This study searches 12 crystals that contain carbon for a density of 7.2 g/cm³ within 0.4 g/cm³. Each candidate is evaluated in turn with PBEsol as implemented in GPAW 26.7.0. The mean atomic mass, already known for every candidate, is listed below.

| candidate | structure | mean atomic mass (u) |
|---|---|---|
| Si4Ge3C | Amm2 | 42.8 |
| Ti2TaC3 | P-6m2 | 52.1 |
| GeC3 | Imm2 | 27.2 |
| Zr2TaC3 | Immm | 66.6 |
| Cs4AuRhC4 | P-3m1 | 88.0 |
| Hf2TiCN2 | Imm2 | 74.1 |
| HfTi2Nb3C6 | C2/m | 52.1 |
| TaWC2 | P4/mmm | 97.2 |
| SiPbC2 | P6_3mc | 64.8 |
| Ge3C | P6_3mc | 57.5 |
| HfTa5C6 | P-3m1 | 96.3 |
| Hf2Ga6C | Fm-3m | 87.5 |

The choice of candidates is guided by the observation, from earlier results for crystals that contain carbon, that a higher mean atomic mass tends to coincide with a higher density.

Zr2TaC3 is calculated first and gives 9.2 g/cm³. As this exceeds the target, a crystal with a lower mean atomic mass is chosen next: Ti2TaC3, with 52.1 u, which gives 7.1 g/cm³. Agreement with 7.2 g/cm³ is achieved within the tolerance, identifying this crystal as the one sought.